## The thickness of a film with (100) faces at which TaVN2 (Imm2) reaches a target mean nearest-neighbour distance

At which thickness of a film with (100) faces does the mean nearest-neighbour distance of TaVN2 (Imm2) reach 2.056 Å, within 0.002 Å? PBE calculations in Quantum ESPRESSO answer this. The set of possible settings consists of 4.3, 5.8, 7.2 and 8.6 Å and nothing in between.

The search begins at 5.8 Å, which gives 2.028 Å. That is too low, and one run does not show which way to go, so we try 7.2 Å. It gives 2.056 Å. This matches the target 2.056 Å within the tolerance, so no further run is needed. The search uses two runs.